Crystals that contain bismuth: selection by minimum direct gap

This section searches 14 crystals that contain bismuth for a crystal with a minimum direct gap of 1.576 eV, allowing a deviation of 0.100 eV. Calculations with PBE in GPAW 26.7.0 are carried out for one candidate after another.

Earlier calculations give the volume per atom of each candidate, as listed in the following table.

```
candidate         volume per atom (Å³)
LiBiSe2 (R-3m)                   24.56
InBiO3 (Pnma)                    14.15
AlBiO3 (R3c)                     11.52
AgBiS2 (R-3m)                    22.57
Mn2BiBr (P-6m2)                  24.99
BiSbTe2S (C2/m)                  33.70
NaHf2BiO6 (P4mm)                 14.45
K2Ca2BiAs (P4mm)                 37.72
Ba2YBiO6 (Fm-3m)                 16.30
AlBiO3 (R-3c)                    11.12
LaAl2BiO6 (R32)                  11.18
Li3Bi (P6_3/mmc)                 21.28
RbBiO2 (R-3m)                    19.16
CaMg2BiP (P3m1)                  26.02
```

In earlier results for crystals that contain bismuth, those with a larger volume per atom mostly had a smaller minimum direct gap. The search relies on this trend when choosing candidates.

For the first candidate, LiBiSe2, the calculated minimum direct gap is 0.984 eV. Since the result is below the target, a crystal with a smaller volume per atom is chosen next. This is RbBiO2, whose volume per atom is 19.16 Å³, and its result is 1.626 eV. Since this result is within the tolerance of the target value, the search among the candidates is complete.